ZnBeSe2 (I-42d): choice of thickness of a film with (110) faces for a target ionisation energy

Question: which thickness of a film with (110) faces brings the ionisation energy of ZnBeSe2 (I-42d) to 5.90 eV, within 0.01 eV? Method: PBE in VASP 6.6.1. No setting other than 3.9, 5.8, 7.8 and 9.7 Å is open for a run.

The search starts at 9.7 Å. The result there is 5.86 eV. The search began at the end of the range. That first value was too low. So the remaining settings all lie on one side. Next comes 5.8 Å, which gives 5.96 eV. The results at 5.8 Å and 9.7 Å bracket the target. 7.8 Å lies between them and is tried next. The result is 5.90 eV. The result meets the target within the tolerance. No further runs are needed.

Each run from the text above appears in the following table. Rows follow the order of the runs.

```
thickness (Å)	ionisation energy (eV)
9.7	5.86
5.8	5.96
7.8	5.90
```